To find the share of Te replaced by Se that brings the mean nearest-neighbour distance of ZnBeTe2 (R3m) to 2.400 Å (tolerance 0.004 Å), we ran a series of MACE-MPA-0 calculations in MACE. Only the settings 0, 33.3, 50, 83.3 and 100 % are accessible in the present set of runs.

A first calculation at 0 % results in 2.517 Å. 50 % was tried next, because the first run, made at the end of the range of settings, gave a value that was too high and left candidates on one side only. It gave 2.392 Å. Bracketed between 0 % and 50 %, the target was approached with a run at 33.3 %, which gives 2.411 Å. The search ended without a match. Although the target of 2.400 Å falls between the results for 33.3 % and 50 %, which are adjacent settings, both lie outside the tolerance. Of the two, 50 % comes closest (2.392 Å). A straight line between them reaches the target at roughly 43 %.